### Selection from crystals of space group R-3c by band gap

Which of 8 crystals of space group R-3c has a band gap of 1.2 eV, within 0.2 eV? Candidates are calculated one after another with PBE+D3(BJ) in CP2K. Relaxation of the crystal structures had been carried out with PBEsol in advance. Each candidate is listed below together with its known mean atomic mass.

\begin{tabular}{lr}
\hline
candidate & mean atomic mass (u) \\
\hline
MgCO3 & 16.9 \\
CdCO3 & 34.5 \\
AlGaO3 & 28.9 \\
ZnCO3 & 25.1 \\
In2S3 & 65.2 \\
Ga2O3 & 37.5 \\
CaCO3 & 20.0 \\
AlGaSe3 & 66.7 \\
\hline
\end{tabular}

Among crystals of space group R-3c, a higher mean atomic mass has mostly been found together with a smaller band gap in earlier calculations, and the search is guided accordingly.

CdCO3 is calculated first, giving 2.9 eV.

This is too high, so a crystal with a higher mean atomic mass is taken next: Ga2O3, with 37.5 u. It gives 2.7 eV.

A linear estimate from the last two results places the target near a mean atomic mass of 60.0 u. The closest remaining candidate, In2S3 at 65.2 u, yields 0.5 eV.

No crystal meeting the target of 1.2 eV was found. The results and the search rule place the required mean atomic mass in the interval from 37.5 u to 65.2 u, and this interval is not reached by any candidate not yet computed. The result closest to it was that of In2S3, with 0.5 eV.